# On the strain along [010] under uniaxial stress needed for a given uniaxial stress in W2S3O3 (Cmm2)

Calculations with PBE+D3(BJ) in the unnamed plane-wave code are used to find at which strain along [010] under uniaxial stress the uniaxial stress of W2S3O3 (Cmm2) comes to 0.5 GPa, within 0.1 GPa. Runs could be performed at -1, -0.5, +0.5 and +1 % and at no other settings.

A first calculation at +0.5 % gives 0.2 GPa. The value so far was too low. Since more stretching needs more tensile stress, the next run moved to +1 %, which gave 0.5 GPa. That result is within the tolerance, and no further runs were needed.